We look for the strain along [110] under uniaxial stress that gives Ba2TiSnO6 (P4mm) a minimum direct gap of 2.89 eV, to within 0.01 eV. Each run is a PBEsol calculation in VASP 6.6.1. Each run must use one of the listed settings. These are -1.5, 0, +1.5 and +3 %.

Run one is at 0 %. It yields 3.01 eV. That is too high. One run does not show which way to go. So a second run follows at -1.5 %. It gives 3.09 eV. This step made things worse. A run on the other side, at +3 %, gives 2.89 eV. Target reached: +3 % gives 2.89 eV. The search needed three runs.